The aim is to find the biaxial strain in the (0001) plane that brings the effective hole mass of K6ZnSe4 (P6_3mc) to 1.02 mₑ, within 0.01 mₑ. This is done by a sequence of calculations with PBE in VASP. The settings open to calculation are restricted to -1.5, -0.75, 0, +0.75 and +1.5 %.

A first calculation is made at -1.5 %, giving 1.19 mₑ. A value that is too high was obtained in the first run, which used the end point of the range of settings. The remaining settings all lie on one side of it, and -0.75 % is taken next. It gives 1.11 mₑ. A straight line drawn through the last two points meets the target at about +0.09 %. The next run is carried out at the nearest available setting, 0 %, with the result 1.06 mₑ. If the last two runs are joined by a straight line, the target is reached at about +0.60 %. The nearest setting that can be used is +0.75 %, where the value is 1.02 mₑ. Since this falls within the tolerance, the search is complete, four runs having been made.